Goal: a density of 4.76 g/cm³, within 0.20 g/cm³, among 11 crystals of two elements. Method: SevenNet-l3i5+D3(BJ) in SevenNet, applied to one candidate after another. For each candidate, the mean atomic mass is already known:

| candidate | structure | mean atomic mass (u) |
|---|---|---|
| SrO2 | I4/mmm | 39.87 |
| CdAs | Pbca | 93.67 |
| InSe | P6_3/mmc | 96.90 |
| WSe2 | P6_3/mmc | 113.93 |
| GeO2 | P4_12_12 | 34.88 |
| BiSe | P-3m1 | 143.98 |
| Sb2Se5 | C2/m | 91.20 |
| BeS | zinc blende | 20.54 |
| RuAs2 | Pnnm | 83.64 |
| PbO | Pbcm | 111.60 |
| MgI2 | R-3m | 92.70 |

The trend holds within crystals of two elements. Earlier results link a higher mean atomic mass to a higher density in most cases. So the mean atomic mass guides the choice.

1. Starting with BeS, we obtain 2.45 g/cm³.
2. Below the target, so we move to a higher mean atomic mass. SrO2 (39.87 u) yields 4.73 g/cm³.

This crystal is the one sought. The search took two runs.